Among 12 crystals with the cubic perovskite structure, we want one whose band gap comes to 6.69 eV, within 0.40 eV. The calculations use GLLB-SC in GPAW, one candidate at a time. A different method, PBE, was used earlier to relax the crystal structures.

Here is the mean atomic mass of each candidate, which is already known:

```json
[
  {"candidate": "KMgF3", "mean atomic mass (u)": 24.08},
  {"candidate": "CsSnBr3", "mean atomic mass (u)": 98.27},
  {"candidate": "SnPbO3", "mean atomic mass (u)": 74.78},
  {"candidate": "PbZrO3", "mean atomic mass (u)": 69.28},
  {"candidate": "SrHfO3", "mean atomic mass (u)": 62.82},
  {"candidate": "CaZrO3", "mean atomic mass (u)": 35.86},
  {"candidate": "KNbO3", "mean atomic mass (u)": 36.00},
  {"candidate": "CsHgF3", "mean atomic mass (u)": 78.10},
  {"candidate": "CsPbI3", "mean atomic mass (u)": 144.16},
  {"candidate": "KTaO3", "mean atomic mass (u)": 53.61},
  {"candidate": "CsCaF3", "mean atomic mass (u)": 46.00},
  {"candidate": "HfGeO3", "mean atomic mass (u)": 59.82}
]
```

Earlier results tell us something useful about crystals with the cubic perovskite structure: when the mean atomic mass is higher, the band gap is mostly smaller. This guides which candidate we pick. First we calculate KMgF3 and get a band gap of 12.74 eV. We are above the target, which points to a higher mean atomic mass. The next candidate is CsHgF3, with a mean atomic mass of 78.10 u, and it gives 2.62 eV. The linear estimate from the last two results is a mean atomic mass of about 56.37 u. Among those left, KTaO3 is nearest at 53.61 u, and its result is 4.33 eV. We are below the target, which points to a lower mean atomic mass. The next candidate is CaZrO3, with a mean atomic mass of 35.86 u, and it gives 6.44 eV. That is the crystal we wanted. The search ends here.